### A hunt through crystals of space group P3m1 for a target effective electron mass

Among 14 crystals of space group P3m1, we calculate the effective electron mass of one candidate at a time with LDA in CP2K 2026.2, looking for one within 0.01 mₑ of 0.08 mₑ.

From previous calculations, the candidates have these values of minimum direct gap:

| candidate | minimum direct gap (eV) |
|---|---|
| InBN2 | 0.93 |
| Zn3Se2S | 1.30 |
| Mo2SeS3 | 1.39 |
| Zn3CdSeS3 | 1.24 |
| Zn6Te5Se | 0.70 |
| Mg6Te5Se | 1.78 |
| Cd6SeS5 | 0.57 |
| Al2BP3 | 1.35 |
| AlIn2N3 | 0.44 |
| Sn3SeS5 | 1.17 |
| YAl2InN4 | 1.44 |
| Al4SbAs3 | 0.68 |
| CdZnS2 | 1.20 |
| MgZnHgS3 | 0.73 |

Among crystals of space group P3m1, a larger minimum direct gap has mostly gone together with a larger effective electron mass in earlier results. That helps decide which candidate to try.

Zn6Te5Se goes first, and its effective electron mass comes out at 0.11 mₑ.

The result is above the target, so we turn to a crystal with a smaller minimum direct gap, namely Al4SbAs3 (0.68 eV), which gives 0.15 mₑ.

Al4SbAs3 breaks the rule of thumb. Its result lies further from the target, which shows that the minimum direct gap alone does not decide the outcome. Since the value is too high, the search moves to AlIn2N3, whose minimum direct gap is smaller at 0.44 eV. Its result is 0.08 mₑ.

This crystal fits the target of 0.08 mₑ, and the search ends here.